Screening crystals of space group P-6m2 for a wanted value of bulk modulus

Problem: which of 11 crystals of space group P-6m2 has a bulk modulus of 193.4 GPa, within 7.0 GPa? I calculate the bulk modulus with MACE-MPA-0 in MACE, one candidate at a time. Here is the mean nearest-neighbour distance of each candidate as known from earlier calculations.

| candidate | mean nearest-neighbour distance (Å) |
|---|---|
| Co2Ni2SiGe | 2.33 |
| Ni4PtGe | 2.43 |
| Fe3W3Sn2 | 2.60 |
| ZnBeS2 | 2.20 |
| Cr3Co3Bi2 | 2.47 |
| ZrHfCN | 2.30 |
| Sc2GaN3 | 2.10 |
| SiGe3 | 2.44 |
| CaZnCu4 | 2.60 |
| ZrTaN2 | 2.23 |
| Sc2Se2S | 2.63 |

I choose using a trend from earlier results for crystals of space group P-6m2: where the mean nearest-neighbour distance is larger, the bulk modulus is mostly lower.

For Fe3W3Sn2, my first candidate, I obtain 136.8 GPa. The value is too low, so the next candidate is SiGe3, with a smaller mean nearest-neighbour distance of 2.44 Å. It yields 78.0 GPa. This is against the rule of thumb: SiGe3 lies further from the target. Other factors besides the mean nearest-neighbour distance matter, so I keep searching. Since that falls short, I pick ZrTaN2, with the smaller mean nearest-neighbour distance of 2.23 Å. Its result is 293.5 GPa. The straight line through the last two results crosses the target at a mean nearest-neighbour distance of about 2.33 Å. I therefore calculate Co2Ni2SiGe (2.33 Å), which gives 208.5 GPa. Too high. I move to a larger mean nearest-neighbour distance and choose Ni4PtGe (2.43 Å), which gives 189.7 GPa. That matches the target of 193.4 GPa within the tolerance, so I stop here.